# Locating a crystal with a chosen formation energy among crystals of four elements

Among 11 crystals of four elements, we seek one whose formation energy equals -0.34 eV/atom within 0.02 eV/atom. The formation energy is computed with PET-OMAD-S in UPET, for a single candidate per run.

We already know the mean atomic mass of all candidates, as listed here.

| candidate | structure | mean atomic mass (u) |
|---|---|---|
| Ag2HgSiTe4 | I-42m | 119 |
| Pb4Te2SeS | Pmm2 | 149 |
| ZnAlSbTe | R3m | 85 |
| Y2Sc2InN5 | I4/mmm | 45 |
| LiSiGeN3 | Cm | 25 |
| Al2CdTe2Se2 | Ama2 | 83 |
| In4Te2SeS | Fmm2 | 103 |
| MgZn2CdTe4 | P3m1 | 97 |
| Sc3Al3Ga2P8 | Cmm2 | 38 |
| MgCdHgSe3 | P3m1 | 96 |
| Mg3Cd4Se5S2 | R3m | 70 |

To guide the choice, we rely on a trend seen in earlier results for crystals of four elements: where the mean atomic mass is higher, the formation energy is mostly higher as well.

Run 1: MgZn2CdTe4, which gives -0.48 eV/atom. The result is below the target. We therefore choose a candidate with a higher mean atomic mass, namely In4Te2SeS (103 u), and obtain -0.33 eV/atom. Hence this crystal is the one we set out to find, and the search ends.